For Na2Si2O5 (Ccc2), we look for the biaxial strain in the (001) plane that gives a band gap of 4.643 eV within 0.004 eV, using PBE calculations in SIESTA. The structures come from a prior relaxation with r2SCAN. Runs are possible only at -0.5, 0, +0.5 and +1 %, and the search therefore stays within this set.

We begin with a run at 0 %. It gives 4.617 eV. The result falls short of the target. We test -0.5 % to learn which way the value moves and get 4.645 eV. The result meets the target of 4.643 eV within the tolerance, so the search stops here.